Goal: a Fermi velocity of 7.499 ×10⁵ m/s for ZrTaC2 (P4/mmm), within 0.005 ×10⁵ m/s, by choice of biaxial strain in the (001) plane. The runs are done with PBEsol in VASP. The choice of settings is limited to -1.6, -0.8, 0, +0.8 and +1.6 %.

A first run at +0.8 % returns 7.479 ×10⁵ m/s. Too low, but a single point does not tell the direction. The second run, at -0.8 %, gives 7.514 ×10⁵ m/s. From the last two runs, a linear estimate gives roughly -0.11 %. The nearest setting is 0 %, with a result of 7.497 ×10⁵ m/s. The result lies within the tolerance, and the target of 7.499 ×10⁵ m/s is met after three runs.